### Searching crystals of space group P6_322 that contain nitrogen for a target density

This protocol describes a search through 9 crystals of space group P6_322 that contain nitrogen for a density of 13.4 g/cm³, within 0.4 g/cm³. The candidates are calculated one by one with VASP at the PBEsol level. For every candidate, the mean atomic mass is known beforehand. It is given in the following table.

<table>
<tr><th>candidate</th><th>mean atomic mass (u)</th></tr>
<tr><td>Mo3N</td><td>75</td></tr>
<tr><td>Nb3CN2</td><td>53</td></tr>
<tr><td>Ti3N</td><td>39</td></tr>
<tr><td>Zr3N</td><td>72</td></tr>
<tr><td>Nb3C2N</td><td>53</td></tr>
<tr><td>W3N</td><td>141</td></tr>
<tr><td>Fe3N</td><td>45</td></tr>
<tr><td>Pt3N</td><td>150</td></tr>
<tr><td>Co3N</td><td>48</td></tr>
</table>

Previous results for crystals of space group P6_322 that contain nitrogen suggest a rule we can use here: a higher mean atomic mass mostly comes with a higher density. We pick candidates accordingly.

We start with Ti3N and obtain a density of 4.9 g/cm³. The value falls short of the target. A candidate with a higher mean atomic mass is Mo3N (75 u), and its result is 9.7 g/cm³. Since we are below the target, we move to a higher mean atomic mass. W3N, at 141 u, gives 17.9 g/cm³. The search ran for three runs and did not find the wanted crystal. Both the rule that steered it and the results so far call for a mean atomic mass between 75 u and 141 u. The list of untried candidates contains no crystal with a mean atomic mass in that range. The closest result was that of Mo3N, 9.7 g/cm³.